# Matching a required maximum zone-centre phonon frequency without LO shift among crystals that contain tin

One at a time, candidates from 15 crystals that contain tin are calculated with r2SCAN in the unnamed plane-wave code until one shows a maximum zone-centre phonon frequency without LO shift of 417.04 cm⁻¹, within 20.00 cm⁻¹.

The table below lists the bulk modulus of each candidate, taken from calculations made earlier.

| candidate | structure | bulk modulus (GPa) |
|---|---|---|
| Ni2AuSn | Heusler | 166 |
| AgPdSn2 | P-3m1 | 85 |
| Zn6SnO8 | Fm-3m | 159 |
| Si4GeSn | P3m1 | 79 |
| CuAg2Sn | I-4m2 | 96 |
| ZnAg2SnS4 | I-4 | 62 |
| Sn3N4 | I-43d | 92 |
| Si2GeSnO8 | Cmmm | 268 |
| Si5Sn | P3m1 | 83 |
| GeSn3O8 | C2/m | 215 |
| MgSnN2 | P3m1 | 127 |
| SnO2 | I4_1/amd | 166 |
| KLaSn2O6 | P4/mmm | 168 |
| Mg2SnS3 | Immm | 69 |
| Si5Ge6Sn | C2 | 78 |

For crystals that contain tin, previous results indicate that the maximum zone-centre phonon frequency without LO shift is mostly higher where the bulk modulus is higher. The search uses this to select candidates. The first candidate is MgSnN2, whose maximum zone-centre phonon frequency without LO shift comes out as 676.09 cm⁻¹. Too high a result calls for a lower bulk modulus. The choice falls on ZnAg2SnS4, whose bulk modulus is 62 GPa, and it gives 339.60 cm⁻¹. A straight line through the last two results suggests a bulk modulus near 77 GPa. Si5Ge6Sn, at 78 GPa, is the nearest remaining candidate and yields 408.75 cm⁻¹. The value matches 417.04 cm⁻¹ within the tolerance, so this is the crystal sought.